Target density of states near the Fermi level for Ru (hcp): search over the biaxial strain in the (10-10) plane

At which biaxial strain in the (10-10) plane does the density of states near the Fermi level of Ru (hcp) reach 0.76 states/eV per atom, within 0.01 states/eV per atom? We answer this with PBE calculations in CP2K. The choice of setting is limited to -3, -1.5, 0, +1.5 and +3 %.

At 0 %, the first run gives 0.81 states/eV per atom. The value is too high, and the direction is not yet known. A run at -3 % gives 0.77 states/eV per atom. The result meets the target of 0.76 states/eV per atom within the tolerance. The search ends after two runs.